## Tuning the volume per atom of CdFeTe2 (P-4m2) by biaxial strain in the (001) plane

Calculations with MACE-MPA-0 in MACE were used to determine at which biaxial strain in the (001) plane the volume per atom of CdFeTe2 (P-4m2) came to 32.921 Å³, within 0.040 Å³. Runs could be performed only at 0, +1, +2 and +3 %.

The first value obtained, at 0 %, was 32.371 Å³.

The value so far was too low. Since stretching a crystal usually gives it more volume, the next run used +2 %, which gave 32.799 Å³.

Drawing a straight line through the last two results placed the target near +2.6 %. The closest setting available was +3 %, and it gave 32.997 Å³.

For +2 % and +3 %, two neighbouring settings, the results enclosed the target of 32.921 Å³ without either coming within the tolerance. I therefore recorded +3 % as the closest, with 32.997 Å³. Along a straight line between the two results, the target was reached at about +2.6 %.